Finding the biaxial strain in the (010) plane that gives AgW3 (P2/m) a chosen density

I want to find the biaxial strain in the (010) plane at which AgW3 (P2/m) has a density of 16.83 g/cm³, within 0.03 g/cm³. For this I use AM05 in SIESTA. Keep in mind that the only settings I am able to compute are 0, +1, +2 and +3 %.

The first run, at 0 %, gives 17.20 g/cm³. I have a value that is too high. Because stretching a crystal usually lowers its density, the next setting to try is +1 %, and it yields 17.02 g/cm³.

A linear estimate based on the last two runs points to about +2.1 %. At +2 %, the nearest available setting, the result is 16.84 g/cm³. This is near enough to 16.83 g/cm³, and the search is finished.